## Finding the shear strain between [100] and [010] that gives Al5In2As6P (Cm) a set band gap

The shear strain between [100] and [010] is sought at which the band gap of Al5In2As6P (Cm) comes to 1.45 eV (tolerance 0.01 eV). Method: r2SCAN in VASP 6.6.1. The calculations can be run at 0, +1.8, +3.6 and +5.4 % and at no other setting.

A first run at 0 % yields 1.64 eV. With the extreme setting the value is too high, which leaves settings on one side only. +3.6 % comes next and gives 1.53 eV. The last two runs, joined by a straight line, point to about +6.2 %. At +5.4 %, the closest available, the result is 1.45 eV. The result is close enough to 1.45 eV, so the search is complete after three runs.